For ScGa2InO6 (R3), the biaxial strain in the (0001) plane is to be found at which the volume per atom equals 11.43 Å³ to within 0.02 Å³. The question is answered by calculations with MACE-MPA-0, using MACE 0.3.16. No settings other than 0, +0.8, +1.6 and +2.4 % were considered in the calculations.

The first run, at 0 %, gives 11.21 Å³.

The next run used +1.6 %, which gave 11.42 Å³. This setting was chosen on the side indicated by physics, since stretching a crystal usually gives it more volume and the preceding value was too low.

The deviation from the target is within the tolerance. The search was therefore closed.